## Finding the pressure that gives WMo3Se2S6 (Cm) a target effective hole mass

This entry searches for the pressure at which WMo3Se2S6 (Cm) has an effective hole mass of 0.677 mₑ, within 0.010 mₑ. All runs use r2SCAN+rVV10 in VASP 6.6.1. Geometries were not relaxed here. They were taken from a relaxation with r2SCAN+D3(BJ). Runs are available only at 0, 2, 4 and 6 GPa.

First run: 6 GPa, giving 0.612 mₑ. The first run sat at an extreme setting and came out too low. That leaves settings on one side only. 2 GPa is next. It gives 0.701 mₑ.

The last two runs, joined by a straight line, point to about 3.1 GPa. The closest available setting is 4 GPa, which gives 0.651 mₑ. Settings 2 GPa and 4 GPa bracket the target of 0.677 mₑ. Both miss the tolerance. 2 GPa comes closest, with 0.701 mₑ. The target would be reached at about 3.0 GPa on a straight line between them.